We have 12 crystals that contain titanium and want one whose formation energy is -1.0263 eV/atom, give or take 0.1000 eV/atom. The formation energy is calculated with the unnamed code at the r2SCAN level, one crystal at a time. Here is the mean nearest-neighbour distance of each candidate, as found in earlier calculations.

| candidate | structure | mean nearest-neighbour distance (Å) |
|---|---|---|
| HfTi2C3 | P-3m1 | 2.2076 |
| TiCrC2 | R-3m | 2.0721 |
| ZrTi2TaSi8 | Amm2 | 2.5127 |
| TiPt2Mo5 | P-4m2 | 2.5411 |
| TiTaW | Imma | 2.7502 |
| HfTi3N4 | Cmmm | 2.1438 |
| Ti3Pb2O8 | C2/m | 1.9978 |
| TiTa2RuPb4O12 | I4/mmm | 2.1084 |
| Ba2TiSiO6 | Fm-3m | 2.0545 |
| HfTiSi | P-62m | 2.6458 |
| ZrHfTi2N4 | P4mm | 2.1109 |
| Sr4Ti3O10 | I4/mmm | 2.1072 |

Earlier results for crystals that contain titanium show that those with a larger mean nearest-neighbour distance mostly have a higher formation energy. We use this to guide our choice. We start with Sr4Ti3O10, whose formation energy comes out as -3.4179 eV/atom. We are below the target, so we go to HfTiSi, whose mean nearest-neighbour distance is larger at 2.6458 Å. This gives -0.8039 eV/atom. Fitting a straight line to the last two results, we expect the target near a mean nearest-neighbour distance of 2.6000 Å. We try TiPt2Mo5, the nearest remaining candidate at 2.5411 Å, and get -0.2449 eV/atom. Against the rule of thumb, TiPt2Mo5 takes us further from the target. This shows that mean nearest-neighbour distance is not the only thing that matters, but we continue. Since the value is too high, we look for a smaller mean nearest-neighbour distance. ZrTi2TaSi8 has 2.5127 Å, and its result is -0.5012 eV/atom. That is too high, so we pick a crystal with a smaller mean nearest-neighbour distance: HfTi3N4, whose mean nearest-neighbour distance is 2.1438 Å. It gives -1.9106 eV/atom. Too low. Following the rule of thumb, we move to a larger mean nearest-neighbour distance and try HfTi2C3 (2.2076 Å), which gives -1.0340 eV/atom. This is within the tolerance, so this crystal is the one we were looking for.